Among 11 crystals of three elements, I looked for one with a mean nearest-neighbour distance of 2.5634 Å within 0.0400 Å, calculating the mean nearest-neighbour distance with PBEsol in Quantum ESPRESSO 7.5 for one candidate at a time. I list below the mean atomic mass of each candidate, which is known in advance.

```
candidate,structure,mean atomic mass (u)
CsMgBr3,P6_3/mmc,79.39
Ca2SiO4,I4/mmm,24.61
KCrF3,I4/mcm,29.62
B2AsP,R3m,31.88
Co2Ni4Pt3,C2/m,104.21
CoNi2Pt,P2/m,92.85
CdIrSi3,I4mm,77.78
NaNbO3,P4/mbm,32.78
Cs2IBr,Heusler,118.16
AgBiO2,C2/m,87.21
NbWO4,Cmmm,56.79
```

Earlier results for crystals of three elements show that those with a higher mean atomic mass mostly have a larger mean nearest-neighbour distance. I used this trend to guide the choice of candidates.

1. The first candidate was B2AsP, for which I obtained a mean nearest-neighbour distance of 1.9877 Å.
2. With the result too low, I selected NbWO4, which has a higher mean atomic mass of 56.79 u. It yielded 1.9919 Å.
3. Since the result is below the target, the next candidate was CoNi2Pt, with a higher mean atomic mass of 92.85 u. This gave 2.5421 Å.

This agrees with 2.5634 Å within the tolerance, so no further candidates needed to be examined.